Which of these 11 films that contain titanium reaches a density of states near the Fermi level of 1.44 states/eV per atom (within 0.03 states/eV per atom)? We check one candidate after another with PBE calculations in the unnamed plane-wave code. For each candidate, the mean nearest-neighbour distance is already known from earlier calculations:

```
candidate	crystal structure	film	mean nearest-neighbour distance (Å)
Ti2N(100)	rutile	19.8 Å	2.0647
Ti2O3(0001)	R-3c	4.7 Å	1.8799
HfTi2(100)	C2/m	5.3 Å	2.7796
TiCoSi(10-10)	P-62m	15.6 Å	2.4087
TiW2(010)	Cmmm	20.2 Å	2.6991
TiPtSi2(010)	Pmc2_1	9.4 Å	2.4202
TiV3O8(001)	Immm	9.8 Å	1.8692
TiTaAl8(110)	P2/m	10.2 Å	2.7023
TiVO4(100)	I-4m2	3.8 Å	1.8136
Hf2TiCN2(010)	Imm2	11.3 Å	2.1784
Hf3TiC2N2(110)	P4mm	9.1 Å	2.1591
```

In earlier results for films that contain titanium, the crystals with a higher density of states near the Fermi level were mostly the ones with a larger mean nearest-neighbour distance, so we use the mean nearest-neighbour distance to guide the search.

1. Starting with Ti2O3(0001), we get 0.66 states/eV per atom.
2. To bring the value up, we choose a crystal with a larger mean nearest-neighbour distance, namely TiW2(010) (2.6991 Å). The result is 1.02 states/eV per atom.
3. Too low, so the next candidate should have a larger mean nearest-neighbour distance. We take HfTi2(100) (2.7796 Å) and get 1.45 states/eV per atom.

This is close enough to the target of 1.44 states/eV per atom, so the search ends with this crystal after three runs.